Which of these 10 crystals that contain germanium has a transverse speed of sound of 2.500 km/s, within 0.040 km/s? To find out, we calculate the transverse speed of sound candidate by candidate, with LDA in SIESTA. The following table shows the mean atomic mass for all candidates, taken as known.

\begin{tabular}{lr}
\hline
candidate & mean atomic mass (u) \\
\hline
ZrPtGe (half-Heusler) & 120 \\
Zn2GeSnAs4 (I-4) & 78 \\
Mg8Si3Ge (Pm-3m) & 29 \\
GePbC2 (P-4m2) & 76 \\
TiMnIrGe (F-43m) & 92 \\
HfTaGe2 (P4/mmm) & 126 \\
GeSe (NiAs type) & 76 \\
HfMnIrGe (F-43m) & 125 \\
CdGeSe (P3m1) & 88 \\
LiAgGeN2 (P-4m2) & 43 \\
\hline
\end{tabular}

In earlier results for crystals that contain germanium, crystals whose mean atomic mass is higher mostly have a transverse speed of sound that is lower. This gives us a reasonable order in which to try the candidates.

1. The first candidate is LiAgGeN2, and its transverse speed of sound comes out as 3.034 km/s.
2. Since the value is too high, the next candidate should have a higher mean atomic mass. We take GePbC2, with 76 u, which gives 3.317 km/s.
3. This result for GePbC2 lies further from the target, which the rule of thumb did not predict. So the mean atomic mass is only part of the picture, and we carry on. We are above the target, and a crystal with a higher mean atomic mass comes next: HfMnIrGe, at 125 u. Its result is 2.200 km/s.
4. A linear estimate gives a mean atomic mass of about 112 u. Among the remaining candidates, ZrPtGe comes closest at 120 u. It gives 2.499 km/s.

The result lies within the tolerance, which makes this the crystal sought. No further candidates need to be checked.